**Searching crystals of space group I-42m that contain tellurium for a chosen lattice parameter a**

Which of 16 crystals of space group I-42m that contain tellurium has a lattice parameter a of 8.61 Å, within 0.03 Å? To answer this, we calculate the lattice parameter a with MACE-MPA-0 in MACE 0.3.16, one candidate at a time.

The table below gives the known mean atomic mass of each candidate.

```
candidate   mean atomic mass (u)
CdCu2SiTe4                  97.2
Tl2CdGeTe4                 138.0
ZnAu2SnTe4                 136.1
Zn2AlAgTe4                  97.0
Mn2GaAgTe4                  99.7
Ca2GaAgTe4                  96.0
Zn4Te3Se                    90.4
Ca2GaCuTe4                  90.5
Mn2InAgTe4                 105.4
Zn4TeSe2S                   72.4
Mn2InCuTe4                  99.8
Mg2GaCuTe4                  86.5
AlNi2AgTe4                  95.3
AlCu2AgTe4                  96.5
Mg4Te3Se                    69.9
Ga4GeSb2Te                  90.3
```

In earlier results for crystals of space group I-42m that contain tellurium, the mean atomic mass and the lattice parameter a have mostly risen together, so that a higher mean atomic mass usually means a larger lattice parameter a. We follow this pattern when choosing the next candidate.

We begin with Mn2InAgTe4. Its lattice parameter a comes out as 6.45 Å.

Below the target: a higher mean atomic mass is needed, and Tl2CdGeTe4, at 138.0 u, gives 8.63 Å.

This matches the target within the tolerance, so this crystal is the one we were looking for.